Search among crystals of three elements for a crystal with a prescribed formation energy

The aim was to identify, among 12 crystals of three elements, a crystal whose formation energy is -0.86 eV/atom to within 0.10 eV/atom, with each candidate calculated in turn by PBEsol in ABINIT 10.8.3. Table entries below give the mean nearest-neighbour distance of each candidate as known from earlier calculations.

| candidate | mean nearest-neighbour distance (Å) |
|---|---|
| SrInAs (P3m1) | 2.87 |
| TaVW2 (Pmmm) | 2.72 |
| CsNbSe3 (cubic perovskite) | 2.76 |
| GaInP2 (P3m1) | 2.42 |
| Ba3GeO5 (I4/mcm) | 2.18 |
| Cr2GeC (P6_3/mmc) | 2.11 |
| ScInN2 (P-6m2) | 2.15 |
| HfTiO4 (R-3m) | 2.09 |
| LaBiO4 (C2/c) | 2.13 |
| HfPtSi (Pnma) | 2.55 |
| LiScO2 (R-3m) | 1.85 |
| Si3SnO8 (C2/m) | 1.80 |

Among crystals of three elements, a larger mean nearest-neighbour distance has mostly gone with a higher formation energy in earlier results, and the choice of candidates is guided by this.

The first candidate is Ba3GeO5, with a calculated formation energy of -2.55 eV/atom. With the result below the target, we turned to CsNbSe3, whose mean nearest-neighbour distance of 2.76 Å is larger, and found -0.82 eV/atom. This crystal is therefore the one that was looked for, and the search ends after two runs.